Selection of a crystal with a given Young's modulus from crystals that contain molybdenum

A Young's modulus of 202.11 GPa, to within 10.00 GPa, is sought among 12 crystals that contain molybdenum. One candidate at a time is calculated with PET-OMAD-S in UPET 0.3.1. The table below lists the candidates together with their formation energy, as obtained in earlier calculations.

| candidate | structure | formation energy (eV/atom) |
|---|---|---|
| AlMo | Cmmm | −0.1242 |
| TiMo3CN3 | P3m1 | −0.8131 |
| TaMo3N4 | P2/m | −0.7596 |
| WMo | CsCl type | −0.0052 |
| AlMoN2 | R-3m | −0.9040 |
| MoPN3 | Amm2 | −0.4009 |
| TaMo2 | I4/mmm | −0.1480 |
| TiWMo2Si8 | I-4m2 | −0.5367 |
| WMoSi4 | Pmmn | −0.5224 |
| Mo4SiGe7 | Pm | −0.2932 |
| TaW2Mo | F-43m | −0.0946 |
| Ta3NbWMo3 | Cmm2 | −0.0727 |

Among crystals that contain molybdenum, those with a higher formation energy have mostly been found to have a lower Young's modulus. The choice is guided accordingly.

A first calculation is made for TaMo2, giving 224.37 GPa. The value exceeds the target. Next, Ta3NbWMo3 is chosen for its higher formation energy (−0.0727 eV/atom), and 171.40 GPa is obtained. By a straight line through the last two points, the target lies near a formation energy of −0.1164 eV/atom. AlMo, with −0.1242 eV/atom, comes closest and gives 206.67 GPa. The target, 202.11 GPa, is met by this crystal, which is therefore the one sought.